# Finding the pressure at which InSb3Se2O4 (Amm2) reaches a target lattice parameter b

The question here is the pressure at which the lattice parameter b of InSb3Se2O4 (Amm2) comes to 5.111 Å, within 0.010 Å. It is answered by calculations with PBEsol in VASP 6.6.1. Calculations can be done at 0, 4, 8 and 16 GPa and at no other setting.

The search begins at 0 GPa, with a result of 5.240 Å. It is known that pressure usually shortens the lattice parameters. With the current value too high, the search continues at 8 GPa, which yields 5.145 Å.

The last step went the right way but not far enough, so the next run is at 16 GPa, further on. It gives 5.070 Å. The search ends without a setting within the tolerance. Between 8 GPa and 16 GPa, which are adjacent, the result crosses 5.111 Å, and 8 GPa comes closest with 5.145 Å. Interpolating linearly between them gives roughly 11.6 GPa.